The volume per atom of AlGa4InSb6 (Cm) as a function of biaxial strain in the (001) plane

The question for AlGa4InSb6 (Cm) is which biaxial strain in the (001) plane puts its volume per atom at 28.9 Å³, allowing 0.1 Å³ either way. We find out with r2SCAN calculations in VASP. Only the settings -3, -1.5, 0, +1.5 and +3 % were available for the calculations.

Our first run is at +1.5 %, and it comes out at 30.6 Å³. The value so far is too high. Since stretching a crystal usually gives it more volume, the next setting should lie on the side that corrects this, so we try 0 %, which gives 30.0 Å³. Drawing a straight line through the last two results, we expect the target at about -2.7 %. The nearest setting we can use is -3 %. It gives 28.9 Å³. That is close enough to the target of 28.9 Å³, and the search stops after three runs.